# What pressure gives SrTi2PbO6 (P4/mmm) the lattice parameter a we want?

The aim is to find the pressure that gives SrTi2PbO6 (P4/mmm) a lattice parameter a of 3.887 Å, within 0.002 Å. This is worked out with a series of calculations using r2SCAN in VASP 6.6.1. The choice is limited to the settings that can actually be calculated, namely 0, 2, 4 and 6 GPa.

We start at 0 GPa and get 3.925 Å.
Physics gives a clear hint here, since pressure usually shortens the lattice parameters. As the value so far is too high, the next step is 4 GPa, which yields 3.899 Å.
Drawing a straight line through the last two results puts the target near 5.8 GPa. We take 6 GPa, the closest setting on offer, and get 3.887 Å.
This meets the target of 3.887 Å within the tolerance, so no further runs are needed. In all, the search took three runs.